### Identifying a candidate with the required effective hole mass among crystals of space group P2_1/c

Among 8 crystals of space group P2_1/c, one is sought whose effective hole mass equals 2.97 mₑ to within 0.07 mₑ. Calculations with LDA in SIESTA 5.4.2 are made for a single candidate at a time.

Earlier calculations give the following values of band gap for the candidates.

```
candidate,band gap (eV)
SiS2O6,5.10
SiSe2O6,4.11
ZrHfO4,3.61
YNbO4,2.09
SnSiO4,1.93
Sn3O4,1.80
ZrTiO4,2.14
IrAs2,0.82
```

Previous results show a tendency, within crystals of space group P2_1/c, for a larger band gap to go with a larger effective hole mass. This informs the order in which candidates are examined.

The first candidate is Sn3O4, whose effective hole mass comes out at 1.25 mₑ.

Since the result is below the target, SiSe2O6 is chosen next for its larger band gap of 4.11 eV. Its result is 2.95 mₑ.

This meets the target of 2.97 mₑ to within tolerance, and the search among the crystals ends.